The aim is to find, among 10 crystals of three elements, a crystal whose minimum direct gap is 1.252 eV to within 0.100 eV. The minimum direct gap was computed with r2SCAN in VASP 6.6.1, one candidate at a time. All structures were taken from an earlier relaxation with rVV10. The following table gives the known mean atomic mass of each candidate.

| candidate | mean atomic mass (u) |
|---|---|
| GeSnC2 (P-6m2) | 54 |
| Ge4Se3S (Pm) | 70 |
| ZnWO4 (P2/c) | 52 |
| Mo4Te7Se (P3m1) | 113 |
| CdZnS2 (P-6m2) | 60 |
| ZnWO4 (C2/c) | 52 |
| Lu2Ge2O5 (P-3m1) | 64 |
| GeSiC2 (P-6m2) | 31 |
| PtSO (P3m1) | 81 |
| CdHgS2 (P-6m2) | 94 |

The choice is guided by earlier results for crystals of three elements: those with a higher mean atomic mass mostly have a smaller minimum direct gap. The first candidate is Ge4Se3S, whose minimum direct gap comes out as 1.373 eV. This is above the target, so we turned to CdHgS2, whose mean atomic mass of 94 u is higher. Its result is 0.342 eV. From the last two results, a straight line suggests a mean atomic mass of about 73 u. The nearest candidate still available is PtSO, with 81 u, and its result is 1.346 eV. The search is complete: this is the crystal being looked for.